To find out at which biaxial strain in the (001) plane the band gap of MgF2 (rutile) equals 7.055 eV within 0.010 eV, a series of PBEsol runs was made in VASP. Runs exist for -3, -2, -1 and 0 % and for no other settings.

Starting at 0 %, we get 6.915 eV.

At the end of the range, the first run gave a value that is too low. That leaves settings on one side only. Next is −1 %, which gives 6.984 eV.

Going by a straight line through the last two runs, the target should be at about −2.0 %. Running at the nearest setting, −2 %, gives 7.050 eV.

That result is within the tolerance, which ends the search.

For reference, this is the full set of runs, in the order in which we made them.

\begin{tabular}{lr}
\hline
strain (\%) & band gap (eV) \\
\hline
0 & 6.915 \\
-1 & 6.984 \\
-2 & 7.050 \\
\hline
\end{tabular}